### Finding a target Fermi velocity among crystals of space group P-6m2

The target is a Fermi velocity of 5.98 ×10⁵ m/s, with a tolerance of 0.30 ×10⁵ m/s. The candidates are 11 crystals of space group P-6m2. The Fermi velocity comes from revPBE calculations in GPAW, one crystal at a time. Before these calculations, each structure had been relaxed with PBE.

The mean atomic mass is available for all candidates before the search. The list follows.

| candidate | mean atomic mass (u) |
|---|---|
| InNi2Sb | 88.49 |
| WMoSb2 | 130.83 |
| InAu2Sb | 157.63 |
| NaInPCl | 51.06 |
| LiInPCl | 47.05 |
| InCu2Sb | 90.92 |
| Cr2AsP | 52.47 |
| InCuPCl | 61.20 |
| Fe2CoPd | 69.26 |
| InAgPCl | 72.28 |
| InCo2Sb | 88.61 |

The choice is guided by earlier results for crystals of space group P-6m2. In these, a higher mean atomic mass mostly comes with a higher Fermi velocity.

NaInPCl is calculated first. It gives 1.89 ×10⁵ m/s. The result is below the target. The next candidate should have a higher mean atomic mass. InCu2Sb, at 90.92 u, gives 9.74 ×10⁵ m/s. A straight line through the last two results puts the target at a mean atomic mass of about 71.83 u. Of the candidates left, InAgPCl comes nearest, with 72.28 u. It gives 5.33 ×10⁵ m/s. The value falls short. Moving to a higher mean atomic mass, the next candidate is InNi2Sb (88.49 u). It gives 6.05 ×10⁵ m/s. That is close enough to 5.98 ×10⁵ m/s. This crystal is the one looked for.